We look for the share of Sb replaced by As at which GaIn4Sb5 (Imm2) has a density of 5.626 g/cm³, within 0.006 g/cm³. The runs use PBEsol in VASP. Admissible settings: 0, 40, 60, 80 and 100 %. No intermediate values can be computed.

First run: 80 %, result 5.582 g/cm³. The value is too low, and the direction is not yet known. A second run at 100 % gives 5.541 g/cm³.

From the last two runs, a straight line puts the target near 59 %. Taking the closest setting, 60 %, gives 5.624 g/cm³. The tolerance is met, so no further run is needed.